Task: among 10 crystals that contain antimony, find one with a minimum direct gap of 1.263 eV ± 0.040 eV. Each candidate is calculated separately with LDA in SIESTA. Structures were relaxed beforehand with r2SCAN+D3(BJ).

The mean atomic mass of each candidate, known beforehand, is listed below.

```
candidate          mean atomic mass (u)
Sb4Se3S3 (Pmn2_1)                    82
NaSbP2Se6 (C2)                       68
In2SbI (P6_3mc)                     120
BiSbSe3 (C2/m)                      114
BiSbTe2S (R3m)                      124
InSb2S4Cl (C2/m)                     65
Sb2S3 (Pnma)                         68
Sb4Se3S3 (Pm)                        82
AgSbP2Se6 (C2)                       77
Sb4Te3Se3 (Cm)                      111
```

In earlier results for crystals that contain antimony, mean atomic masses and minimum direct gaps mostly move in opposite directions: a higher mean atomic mass, a smaller minimum direct gap. The selection follows this trend.

The first candidate is InSb2S4Cl, with a minimum direct gap of 1.436 eV.

Since that is too high, AgSbP2Se6, with a higher mean atomic mass of 77 u, is next. Result: 1.047 eV.

Too low, so next comes a crystal with a lower mean atomic mass: NaSbP2Se6, at 68 u. It gives 1.299 eV.

This crystal matches the target value 1.263 eV, so the search stops after three runs.